Using LDA in CP2K, I calculate the volume per atom of one candidate at a time, looking among 14 crystals that contain gallium for a value of 31.4 Å³ within 0.7 Å³. The table shows the mean atomic mass, which is known for all candidates.

```json
[
  {"candidate": "Ga2CdSnO6", "structure": "P-6m2", "mean atomic mass (u)": 47},
  {"candidate": "AlGa3InSb5", "structure": "Pm", "mean atomic mass (u)": 96},
  {"candidate": "Al2GaBAs4", "structure": "Pmm2", "mean atomic mass (u)": 54},
  {"candidate": "GaB3Sb2N2", "structure": "P3m1", "mean atomic mass (u)": 47},
  {"candidate": "Ga6PN5", "structure": "P-6m2", "mean atomic mass (u)": 43},
  {"candidate": "Al2Ga2AsPN2", "structure": "P2", "mean atomic mass (u)": 41},
  {"candidate": "GaIn2Sb3", "structure": "P3m1", "mean atomic mass (u)": 111},
  {"candidate": "AlGaBSb3", "structure": "Cm", "mean atomic mass (u)": 79},
  {"candidate": "GaInCdO4", "structure": "R3m", "mean atomic mass (u)": 52},
  {"candidate": "GaB5As2N4", "structure": "P3m1", "mean atomic mass (u)": 27},
  {"candidate": "GaInBP3", "structure": "Imm2", "mean atomic mass (u)": 48},
  {"candidate": "Ga2BSb2As", "structure": "Imm2", "mean atomic mass (u)": 78},
  {"candidate": "GaIn3SbP3", "structure": "Pm", "mean atomic mass (u)": 79},
  {"candidate": "Ga3SbAsP", "structure": "P3m1", "mean atomic mass (u)": 73}
]
```

Among crystals that contain gallium, a higher mean atomic mass has mostly gone with a larger volume per atom in earlier results. This guides which candidate I try next.

I start with Ga3SbAsP, which gives 23.2 Å³. The result is below the target. Next is AlGa3InSb5, whose mean atomic mass is higher at 96 u. It gives 29.1 Å³. A straight line through the last two results puts the target at a mean atomic mass of about 105 u. Of those left, GaIn2Sb3 comes nearest (111 u), and it gives 31.8 Å³. This is the crystal I was looking for, so the search ends here.